The search seeks, among 14 crystals of space group R-3, one with a density of 2.94 g/cm³ to within 0.20 g/cm³, calculating each candidate in turn with PBE in the unnamed plane-wave code. Known values of mean atomic mass for the candidates are as follows.

```
candidate,mean atomic mass (u)
PdPt2Se6,107.8
Ge,72.6
SnH,59.9
Zr,91.2
NbMo2Te6,116.7
Si,28.1
Pd2PtS6,66.7
C,12.0
P,31.0
Sc,45.0
ZrPdTe3,116.1
MgSn6N,93.8
Lu6ReO12,75.2
Si4Ge3,47.2
```

Earlier results for crystals of space group R-3 show that those with a higher mean atomic mass mostly have a higher density, which guides the choice of candidates.

Calculation begins with Si, whose density is 2.56 g/cm³.

Too low, so the search turns to a higher mean atomic mass, choosing P (31.0 u), which gives 2.59 g/cm³.

Since the value is too low, Sc follows, with its higher mean atomic mass of 45.0 u. The result is 2.80 g/cm³.

This crystal is therefore the one sought, and the search ends.